The goal is a density of 6.637 g/cm³ for Zr2HfTiO8 (I-42m), within 0.006 g/cm³. We vary the strain along [001] under uniaxial stress and calculate each setting with PBE in VASP 6.6.1. We pick the answer from -1.5, -0.75, 0, +0.75 and +1.5 %, because those are the only settings we can run.

We start at 0 % and get 6.619 g/cm³.

So far the result is too low. We know that stretching a crystal usually lowers its density, so the next run uses -0.75 % and gives 6.651 g/cm³. No setting reaches 6.637 g/cm³ within the tolerance. The target lies between the results for -0.75 % and 0 %, but neither comes close enough. The closest is -0.75 %, with 6.651 g/cm³. A straight line between the two results reaches 6.637 g/cm³ at about -0.42 %.